Task: find the pressure at which the mean nearest-neighbour distance of SiSn (I-4m2) reached 2.71 Å, within 0.01 Å. Calculations were run with LDA in SIESTA. We could run the calculations at 0, 2, 4 and 6 GPa, and at no other settings.

Run 1 was made at 0 GPa and gave 2.75 Å. The value so far was too high. Since pressure usually brings the atoms closer together, the next run used 4 GPa, on the side this pointed to, and gave 2.71 Å. The run at 4 GPa gave 2.71 Å, which met the target of 2.71 Å. This took two runs.